This search looks for the biaxial strain in the (0001) plane that gives WSe2 (P6_3/mmc) a volume per atom of 20.009 Å³, within 0.030 Å³. Each run is a calculation with PET-OMat-S+D3(BJ) in UPET 0.3.1. The calculations could be run only at 0, +0.75, +1.5 and +2.25 %.

The first run, at +0.75 %, gives 20.210 Å³. The value stands too high at this point. Because stretching a crystal usually gives it more volume, the right move is clear. The search goes to 0 %. There it finds 19.995 Å³. This result is close enough to the target of 20.009 Å³. The search is over after two runs.